The aim is to find, among 10 crystals of space group C2, a crystal whose band gap comes to 0.543 eV within 0.100 eV. The band gap of one candidate at a time is calculated with PBE in CP2K.

Earlier calculations supply the formation energy of the candidates, and the table below gathers these values.

```
candidate   formation energy (eV/atom)
CdSnTeSe                       -0.3548
Ti3Si3S2O2                     -1.0411
In3Au7                         -0.1081
Si3TeO8                        -2.1573
Ta3NbN4                        -1.2372
In2Au3Pb                       -0.0436
LaScSi2O7                      -3.1070
Ta3NbAs3P                      -0.6683
Ti2GeO6                        -2.4938
V2MnAuO7                       -1.7942
```

Among crystals of space group C2, earlier results indicate that a higher formation energy mostly goes with a smaller band gap, so the search was steered by the formation energy of each candidate. A first calculation, for Ta3NbAs3P, returns 0.000 eV. That result is too low, so the next candidate is a crystal with a lower formation energy: Ti3Si3S2O2, whose formation energy is -1.0411 eV/atom. It gives 0.000 eV. The result is too low. A crystal with a lower formation energy is chosen next, namely Ta3NbN4, with -1.2372 eV/atom, and the calculation gives 0.497 eV. This crystal is therefore the one the search was looking for, found after three runs.